We now ask at which pressure the lattice parameter a of ZnPbTe2 (I4/mcm) reaches 7.80 Å, to within 0.02 Å, and we answer this with calculations using r2SCAN+SOC in the unnamed plane-wave code. We should keep in mind that runs are possible only at 0, 2, 4 and 8 GPa.

We begin at 0 GPa, where the calculation yields 8.04 Å.

We know that pressure usually shortens the lattice parameters. With the current value too high, this points us toward 4 GPa, and the run there gives 7.80 Å.

This meets the target of 7.80 Å within the tolerance, which brings the search to an end.